Runs in Quantum ESPRESSO 7.5 with PBEsol are used to find the biaxial strain in the (0001) plane at which the density of SiGe (R-3m) comes to 3.882 g/cm³, to within 0.007 g/cm³. No setting other than -0.75, 0, +0.75 and +1.5 % can be run.

At 0 %, the first calculation gives 3.926 g/cm³. So far the result is too high. It is known that stretching a crystal usually lowers its density. The search therefore moves to +0.75 %, which gives 3.880 g/cm³. That is within the tolerance, so the search ends here.